The aim here is to find the share of Ti replaced by Ge at which the lattice parameter a of TiO2 (Fd-3m) reaches 8.005 Å, within 0.020 Å. This is done with calculations using PET-OMAD-S in UPET. Only a fixed set of settings is available for the runs, namely 0, 25, 50, 75 and 100 %.

The first run, at 25 %, gives 8.241 Å. This is too high, and one run alone does not show which way to go, so a second run is made at 0 %. It gives 8.331 Å. A straight line through the last two runs reaches the target at about 91 %. The nearest setting available is 100 %, which gives 7.943 Å. Drawing a straight line through the last two results puts the target at about 84 %. The closest available setting is 75 %, and there the value is 8.046 Å. The search ends without a match. The results for 75 % and 100 % bracket the target of 8.005 Å, but both are outside the tolerance, and there is no setting between them. The nearest result is 8.046 Å, from 75 %. Drawing a straight line between the two results gives an estimate of about 85 % for the target.